Strain along [111] under uniaxial stress required for a target mean nearest-neighbour distance in Mg3ZnO4 (Pm-3m)

For Mg3ZnO4 (Pm-3m), the strain along [111] under uniaxial stress is varied until the mean nearest-neighbour distance is within 0.0010 Å of 2.1214 Å. The runs use PBEsol in VASP. Results can be obtained for -1.2, 0, +1.2 and +2.4 %, and for no setting in between or beyond.

Starting at 0 %, the result is 2.1140 Å.

The last result is too low. Given that stretching a crystal usually moves its atoms apart, the search moves to +2.4 %. This setting yields 2.1250 Å.

A linear estimate based on the last two runs gives roughly +1.6 %. The next run uses +1.2 %, nearest to that, and yields 2.1193 Å.

Between +1.2 % and +2.4 % no further setting is available, and the target of 2.1214 Å falls between their results. Neither is close enough. +1.2 % comes nearest with 2.1193 Å. A linear estimate puts the target at roughly +1.6 %.